### Data on ScAs (rock salt): share of As replaced by P and the resulting longitudinal speed of sound

At which share of As replaced by P does the longitudinal speed of sound of ScAs (rock salt) come to 6.884 km/s, within 0.080 km/s? Calculations with PBEsol in VASP 6.6.1 are used to answer this. Calculations are available only at the following settings: 0, 25, 50, 75 and 100 %.

Starting at 25 %, the result is 6.116 km/s. That falls short of the target, but one point alone does not indicate which way to go. A second run at 50 % gives 6.485 km/s. Drawing a straight line through the last two results gives about 77 % for the target. The run is made at 75 %, the nearest available setting, and yields 6.920 km/s. This value is acceptable, being within the tolerance, and the search concludes with three runs in all.